Among 16 crystals that contain zinc, one with a band gap of 2.415 eV to within 0.100 eV is sought. Each candidate in turn is calculated with PBE in GPAW 26.7.0. From earlier calculations, the formation energies of the candidates are as follows.

| candidate | structure | formation energy (eV/atom) |
|---|---|---|
| Zn4SiGeO8 | P3m1 | -1.63 |
| BaCaLiMgZn2 | Pm | -0.11 |
| MnZn2Cu | P4/mmm | -0.02 |
| ZnSiSb2 | P3m1 | 0.10 |
| Zn2SeS | R3m | -0.76 |
| MgZnF4 | Cmmm | -2.90 |
| Mg2Zn2Ge3SnO12 | R3 | -1.80 |
| ZnGeAs2 | P-4m2 | -0.14 |
| Zn3Au | Cu3Au type | -0.12 |
| HfZnTl2S4 | C2/m | -0.87 |
| Zn4CdTe4S | Imm2 | -0.51 |
| MnZn3 | P6_3/mmc | 0.00 |
| Mg5ZnHg2Se4S4 | P1 | -0.97 |
| Zn2AlCuSe4 | I-42m | -0.67 |
| Ca3ZnO4 | P-43m | -2.38 |
| Na4Zn4AsP3 | P-43m | -0.27 |

Previous results for crystals that contain zinc show formation energy and band gap mostly moving in opposite directions, those with a higher formation energy having a smaller band gap. This guides the selection.

1. MnZn2Cu is taken first, with a result of 0.000 eV.
2. Since the value is too low, Zn4SiGeO8 is chosen next for its lower formation energy of -1.63 eV/atom. It yields 1.762 eV.
3. By a linear estimate, a formation energy of about -2.23 eV/atom should meet the target. Among the remaining crystals, Ca3ZnO4 lies nearest with -2.38 eV/atom. Its result is 2.447 eV.

It is thus the crystal that was looked for.